Among 10 crystals of space group Cmmm, I searched for one with a volume per atom of 20.8 Å³, within 0.5 Å³. The calculations used r2SCAN in GPAW, one candidate per run.

Below is the mean atomic mass of each candidate, known before the search.

```
candidate,mean atomic mass (u)
SiGeO4,27
Sr3ZnO4,49
Ca3ZnO4,31
MoSnS4,57
Sc2AlInN4,36
InAg2Sn,112
Li2CoCl4,31
YSc2InN4,44
IrRu3O8,52
Mg3ZnO4,25
```

For crystals of space group Cmmm, earlier results link the two properties. Those with a higher mean atomic mass mostly have a larger volume per atom. I picked candidates on that basis. Li2CoCl4 came first. Its volume per atom is 18.8 Å³. This falls short. Sc2AlInN4 has a higher mean atomic mass, 36 u, so I tried it next. It gives 11.0 Å³. Sc2AlInN4 took the result further from the target. That shows the mean atomic mass is only a rough guide. To bring the value up, the next candidate should have a higher mean atomic mass. The choice is InAg2Sn, at 112 u, which gives 21.1 Å³. That matches the target of 20.8 Å³. The search ends with this crystal, after three runs.